Among 13 films with (100) faces, we look for one with a density of states near the Fermi level of 0.27 states/eV per atom, within 0.04 states/eV per atom. The density of states near the Fermi level is calculated for one candidate at a time with PBE in Quantum ESPRESSO 7.5.

For each of the candidates, the mean nearest-neighbour distance is known from previous calculations:

| candidate | crystal structure | film | mean nearest-neighbour distance (Å) |
|---|---|---|---|
| Sr2CuO3(100) | Immm | 7.1 Å | 2.077 |
| W2MoSi6(100) | C2/m | 11.8 Å | 2.509 |
| MnO2(100) | rutile | 8.9 Å | 1.851 |
| B3AsN2(100) | C2/m | 10.8 Å | 1.595 |
| LiSc2Ga2(100) | P4/mbm | 6.9 Å | 2.709 |
| BaYAs(100) | I4/mmm | 8.9 Å | 3.089 |
| LiFeAs(100) | P4/nmm | 7.6 Å | 2.417 |
| PtGe(100) | Pnma | 5.8 Å | 2.504 |
| Ni4ReMo(100) | C2/m | 7.6 Å | 2.512 |
| MnCoSi(100) | Pnma | 8.6 Å | 2.313 |
| Hf4ZnSi(100) | I422 | 13.2 Å | 2.725 |
| VNi2(100) | Immm | 5.1 Å | 2.421 |
| NbW2Mo2(100) | – | 13 Å, Nb at the surface | 2.701 |

Previous results for films with (100) faces point to a pattern. Those with a larger mean nearest-neighbour distance tend to have a higher density of states near the Fermi level, and this pattern steers the search.

Starting with NbW2Mo2(100), we find a density of states near the Fermi level of 0.77 states/eV per atom. The last result lies above the target, which calls for a smaller mean nearest-neighbour distance. The candidate MnCoSi(100), at 2.313 Å, yields 0.58 states/eV per atom. Joining the last two results with a straight line points to a mean nearest-neighbour distance near 1.680 Å. The closest remaining candidate is B3AsN2(100), at 1.595 Å, which yields 0.10 states/eV per atom. Following a straight line through the latest pair of results gives a mean nearest-neighbour distance of about 1.849 Å. At 1.851 Å, MnO2(100) is the closest candidate left, and it gives 0.28 states/eV per atom. The calculation for MnO2(100) gives 0.28 states/eV per atom, close enough to 0.27 states/eV per atom, and the search ends after four runs.